This search looked among 14 crystals that contain molybdenum for one with a density of 10.94 g/cm³, within 0.30 g/cm³, calculating one candidate after another with PBE in the unnamed plane-wave code. Each candidate's mean atomic mass, known beforehand, is given in the table below.

| candidate | mean atomic mass (u) |
|---|---|
| SrMo2 (Pnnm) | 93 |
| WMo3 (Cu3Au type) | 118 |
| MnMoAs3 (cubic perovskite) | 75 |
| Cu5Mo (P4/mmm) | 69 |
| Nb3MoTe8 (P-3m1) | 116 |
| Mo3Si (Pm-3n) | 79 |
| Ga5Mo (P4/mmm) | 74 |
| Ir4Mo (P6/mmm) | 173 |
| SrMo (Cmcm) | 92 |
| BeMo (NiAs type) | 52 |
| MoSi2 (Fddd) | 51 |
| MoSi2 (P6_222) | 51 |
| W2MoGe6 (Fmmm) | 100 |
| MoPb (CsCl type) | 152 |

The choice was guided by earlier results for crystals that contain molybdenum, in which a higher mean atomic mass mostly went with a higher density.

1. First, Mo3Si was calculated: 8.89 g/cm³.
2. This was too low, so a crystal with a higher mean atomic mass came next: W2MoGe6, whose mean atomic mass was 100 u. It gave 10.76 g/cm³.

This was the crystal that was sought, and the search stopped after two runs.